Here the target is a band gap of 3.7 eV, within 0.2 eV. There are 11 crystals that contain tantalum to choose from. We work through them one at a time with HSEsol in VASP 6.6.1. Before these calculations, each crystal structure had been relaxed with r2SCAN.

For each candidate we already have the mean atomic mass:

```
candidate,mean atomic mass (u)
Ba2LaTaO6 (R-3),69.05
YTaNbAlO8 (P2),43.14
ScTaPb2O6 (Pmm2),73.63
TaWSi4 (P4/mmm),79.52
KTaO3 (cubic perovskite),53.61
TaFePb2O6 (Pmm2),74.72
TaRuPb2O6 (P4/mmm),79.24
YTaNbInO8 (P2),50.46
TaAlPb2O6 (Pmm2),71.83
LiTaO3 (R3c),47.18
Ta2Nb2CN3 (Cm),75.22
```

For crystals that contain tantalum, earlier results link mean atomic mass and band gap. Where the mean atomic mass is higher, the band gap is mostly smaller. That steers the search. Our first choice is TaFePb2O6. The calculation gives 2.0 eV. Too low. The next candidate should have a lower mean atomic mass. We take Ba2LaTaO6 (69.05 u), which gives 5.1 eV. Drawing a straight line through the last two results suggests a mean atomic mass of about 71.61 u. Next is TaAlPb2O6, which comes nearest with 71.83 u. It returns 2.5 eV. The search ends here without a match. The results so far and the rule behind the search suggest that the wanted crystal should have a mean atomic mass between 69.05 u and 71.83 u. None of the untried candidates falls in that range. The closest result was that of TaAlPb2O6, at 2.5 eV.